Finding the strain along [100] under uniaxial stress that gives ZrHf2TiSi4 (Pm) the wanted volume per atom

The question is simple to state: what strain along [100] under uniaxial stress gives ZrHf2TiSi4 (Pm) a volume per atom of 16.330 Å³, to within 0.020 Å³? Calculations with PBEsol in VASP 6.6.1 provide the answer. I can only run the calculation at the following settings: -4.5, -3, -1.5 and 0 %.

I begin at −4.5 %, which gives 15.986 Å³. My result is too low at this point. Since stretching a crystal usually gives it more volume, the next setting should be −3 %. It gives 16.093 Å³. Fitting a straight line through the two latest runs, I estimate +0.3 %. At 0 %, the closest setting available, the value is 16.340 Å³. The result is close enough to the target, so I end the search after three runs.

Here, in the order in which I made them, are all the runs discussed so far.

| strain (%) | volume per atom (Å³) |
|---|---|
| −4.5 | 15.986 |
| −3 | 16.093 |
| 0 | 16.340 |